## SnO (P4/nmm): setting the band gap with the number of layers

Using LDA in VASP, we look for the number of layers that brings the band gap of SnO (P4/nmm) to 2.94 eV, with a tolerance of 0.10 eV. For the geometry, we relied on structures that had already been relaxed with PBE+D3(BJ). The available settings are limited to 1, 2, 3 and 5 layers.

At 2 layers, the first calculation yields 1.01 eV. The result falls short of the target, but one point alone gives no direction. A second run at 3 layers yields 0.48 eV.

The change took us further from the target, so the next setting is 1 layer, on the opposite side. It yields 2.93 eV. The result falls within the tolerance, so the search is finished after three runs.